The target is a lattice parameter a of 5.58 Å ± 0.01 Å for Sc2TiPbO6 (R32). The pressure is varied and each setting is evaluated with r2SCAN in VASP. Calculations are available only at the following settings: 0, 3, 6 and 9 GPa.

The first run, at 6 GPa, gives 5.53 Å. The result so far is too low. Given that pressure usually shortens the lattice parameters, 0 GPa is chosen next and yields 5.58 Å. With this result inside the tolerance, the search concludes after two runs.